## Tuning the maximum zone-centre phonon frequency without LO shift of NiSi2 (fluorite) by strain along [001] under uniaxial stress

At which strain along [001] under uniaxial stress does the maximum zone-centre phonon frequency without LO shift of NiSi2 (fluorite) reach 356 cm⁻¹, within 2 cm⁻¹? PET-OMAD-S calculations in UPET 0.3.1 are used to find out. Calculations are available only at -3, -2, -1 and 0 %.

Starting from 0 % gives 316 cm⁻¹. Too low a value from the first run, made at the outermost setting, leaves one side to search. Running -1 % next yields 329 cm⁻¹. A straight line through the two latest results crosses the target at roughly -3.1 %. With -3 % as the nearest available setting, the run gives 355 cm⁻¹. The run at -3 % gives 355 cm⁻¹, which is close enough to 356 cm⁻¹. In total, three runs were needed.